The question was at which strain along [010] under uniaxial stress the density of WMo (Ama2) came to 14.19 g/cm³, within 0.01 g/cm³. This was answered by PBE calculations in VASP 6.6.1. The runs were limited to -1.2, 0, +1.2 and +2.4 %. No other settings were possible.

The first run, at -1.2 %, gave 14.36 g/cm³.

So far the result was too high. It is known that stretching a crystal usually lowers its density. On that basis +1.2 % was chosen next. It gave 14.25 g/cm³.

Fitting a straight line to the last two runs gave about +2.5 %. The closest setting on hand, +2.4 %, was run next and gave 14.19 g/cm³.

That met the target within the tolerance. The search was closed after three runs.

The runs were as follows, in the order they were done.

```
strain (%),density (g/cm³)
-1.2,14.36
1.2,14.25
2.4,14.19
```